**On the biaxial strain in the (001) plane required for a given mean nearest-neighbour distance of Co2Ni3Si10 (Immm)**

For Co2Ni3Si10 (Immm), the biaxial strain in the (001) plane is sought at which the mean nearest-neighbour distance equals 2.278 Å within a tolerance of 0.001 Å. The calculations are done with r2SCAN in VASP. The settings for which runs can be made are limited to -1.2, 0, +1.2 and +2.4 %. Values between or beyond these cannot be calculated.

At 0 %, the first calculation yields 2.286 Å. With the value too high, the choice of the next setting follows from physics: stretching a crystal usually moves its atoms apart. The run at −1.2 % gives 2.278 Å. This is within the tolerance, and the search ends here.